For Ga3AlAs4 (P-4m2), a mean nearest-neighbour distance of 2.479 Å is targeted, with a tolerance of 0.001 Å. The biaxial strain in the (001) plane is varied, and each setting is calculated with PBEsol in GPAW. The available runs cover the settings -1, 0, +1 and +2 %. No other setting can be run.

The first run, at 0 %, gives 2.462 Å. It is known that stretching a crystal usually moves its atoms apart. With the current value too low, this fixes the side on which the next setting lies. The run at +2 % gave 2.479 Å. This result lies within the tolerance, so the search ends here.